### Adjusting strain along [010] under uniaxial stress to reach a target band gap for ZrTi2GeO8 (P2)

PBEsol calculations in VASP 6.6.1 are used to find the strain along [010] under uniaxial stress at which ZrTi2GeO8 (P2) has a band gap of 2.580 eV, to within 0.006 eV. All geometries come from a prior relaxation with PBE. The available settings are -1.5, 0, +1.5 and +3 %, and no runs can be made at other values.

At +3 % the calculation gives 2.528 eV. First run at an extreme setting: the value is too low. All remaining settings lie on one side of it. Next is +1.5 %, with a result of 2.578 eV. That is near enough to 2.580 eV, so the search ends after two runs.